Choosing the biaxial strain in the (0001) plane that gives AlBN2 (R3m) a wanted shear modulus

We look for the biaxial strain in the (0001) plane at which AlBN2 (R3m) has a shear modulus of 134 GPa. A deviation of up to 1 GPa is accepted. The calculations use PBEsol in Quantum ESPRESSO 7.5. We can run calculations at the following settings only: -1.6, -0.8, 0, +0.8 and +1.6 %.

A first calculation at -1.6 % yields 152 GPa. With the starting setting at the edge of what is available and its result above the target, the search can only proceed in one direction. It moves to 0 %, where the calculation returns 141 GPa. Drawing a straight line through the last two results gives about +1.02 % for the target. The nearest setting available is +0.8 %. It yields 134 GPa. This value is close enough to 134 GPa. The search ends after three runs.